**Screening sheets that contain zirconium for a target energy above the bulk**

The search covered 10 sheets that contain zirconium, and the aim was an energy above the bulk of 0.257 J/m², within 0.004 J/m². The energy above the bulk was obtained for each candidate in turn with LDA in SIESTA.

The table below lists the mean nearest-neighbour distance of the candidates, taken from earlier calculations.

```
candidate           form  mean nearest-neighbour distance (Å)
ZrSeS2      single layer                                2.412
ZrSnSe2S2       2 layers                                2.569
ZrSn3S8         2 layers                                2.560
Zr2HfSe6    single layer                                2.651
Zr2BrN2Cl       3 layers                                2.340
ZrS2        single layer                                2.537
ZrTiTe2Se2  single layer                                2.633
ZrHfS4          4 layers                                2.516
ZrBrN       single layer                                2.322
ZrSnS4      single layer                                2.543
```

In choosing among the candidates, use was made of earlier results for sheets that contain zirconium: those with a larger mean nearest-neighbour distance had mostly shown a higher energy above the bulk. The search began with Zr2BrN2Cl, which gave 0.164 J/m². The result fell short of the target, and a candidate with a larger mean nearest-neighbour distance was chosen, ZrS2 at 2.537 Å. This gave 0.305 J/m². Too high a value led to ZrSeS2, whose mean nearest-neighbour distance of 2.412 Å was smaller. The calculation gave 0.222 J/m². Since the result was too low, the search moved to ZrHfS4, a crystal with a larger mean nearest-neighbour distance of 2.516 Å. Its value was 0.258 J/m². This crystal was therefore the one sought, and the search ended after four runs.